Screening crystals that contain nitrogen by their mean nearest-neighbour distance

Here 15 crystals that contain nitrogen are checked one at a time for a mean nearest-neighbour distance of 1.9536 Å, to within 0.0200 Å, using HSE06 in the unnamed plane-wave code. The candidates and their known mean atomic mass are as follows.

<table>
<tr><th>candidate</th><th>structure</th><th>mean atomic mass (u)</th></tr>
<tr><td>ZrCdN2</td><td>P3m1</td><td>57.9</td></tr>
<tr><td>Ti2Ta2CN</td><td>P3m1</td><td>80.6</td></tr>
<tr><td>Ti2N2O</td><td>I4/mmm</td><td>27.9</td></tr>
<tr><td>Ge5SnN8</td><td>Pm</td><td>42.4</td></tr>
<tr><td>Ti2CN</td><td>Pnnm</td><td>30.4</td></tr>
<tr><td>Nb5C2N3</td><td>P-6m2</td><td>53.1</td></tr>
<tr><td>ScInN2</td><td>P-4m2</td><td>46.9</td></tr>
<tr><td>HfIn3N4</td><td>Pm-3m</td><td>72.4</td></tr>
<tr><td>InCd2N</td><td>R-3m</td><td>88.4</td></tr>
<tr><td>Ta2NbCN2</td><td>Pm</td><td>82.5</td></tr>
<tr><td>TaMoN2</td><td>Pmma</td><td>76.2</td></tr>
<tr><td>NbAlN2</td><td>P3m1</td><td>37.0</td></tr>
<tr><td>ZrNbW2N2</td><td>Amm2</td><td>96.6</td></tr>
<tr><td>GaN</td><td>P4_2/mnm</td><td>41.9</td></tr>
<tr><td>HfTa3CN3</td><td>Pm-3m</td><td>96.9</td></tr>
</table>

Earlier results for crystals that contain nitrogen show that those with a higher mean atomic mass mostly have a larger mean nearest-neighbour distance. We use this to choose the next candidate.

The search opens with ScInN2, whose mean nearest-neighbour distance is 2.1147 Å. Since the result is too high, we turn to Ti2N2O, which has a lower mean atomic mass (27.9 u). It gives 1.8764 Å. The linear estimate is a mean atomic mass of about 34.1 u. NbAlN2, whose mean atomic mass is 37.0 u, comes nearest and gives 1.9401 Å. This crystal meets the target, and we stop.